### Finding the biaxial strain in the (001) plane that sets the density of Sc3InN4 (C2/m)

At which biaxial strain in the (001) plane does the density of Sc3InN4 (C2/m) reach 5.602 g/cm³, within 0.020 g/cm³? Calculations with LDA in CP2K answer this. Only the values -1, 0, +1 and +2 % can be sampled in the calculations.

The starting point is +1 %. It gives 5.561 g/cm³. The last value was too low. It is known that stretching a crystal usually lowers its density. This points to 0 % as the next setting. The run gave 5.638 g/cm³. The search stops here with no result within the tolerance. The neighbouring settings 0 % and +1 % bracket the target of 5.602 g/cm³. The closer one is 0 %, at 5.638 g/cm³. A linear estimate between them puts the target at about +0.5 %.